The aim was to find which of 8 crystals of space group I-4 that contain carbon had a formation energy of 0.38 eV/atom, within 0.04 eV/atom. The formation energy was calculated with r2SCAN in VASP for one candidate at a time.

The table below gives the known mean atomic mass of each candidate.

| candidate | mean atomic mass (u) |
|---|---|
| Si9C | 26 |
| Sn9C | 108 |
| In4SeC2S | 74 |
| GeCO4 | 25 |
| Pb9C | 188 |
| Ga4SeC2S | 52 |
| GeCS4 | 35 |
| Al4SeC2S | 30 |

Earlier results for crystals of space group I-4 that contain carbon showed that those with a higher mean atomic mass mostly had a higher formation energy, and this guided the choice of candidates.

Starting with In4SeC2S, the calculation gave 0.01 eV/atom.

As the value fell short of the target, the next candidate was Sn9C, whose mean atomic mass was higher at 108 u. The result was 0.24 eV/atom.

The value lay below the target, so the search moved to a higher mean atomic mass. For Pb9C, with 188 u, the calculation gave 0.36 eV/atom.

This crystal matched the target of 0.38 eV/atom, and the search ended after three runs.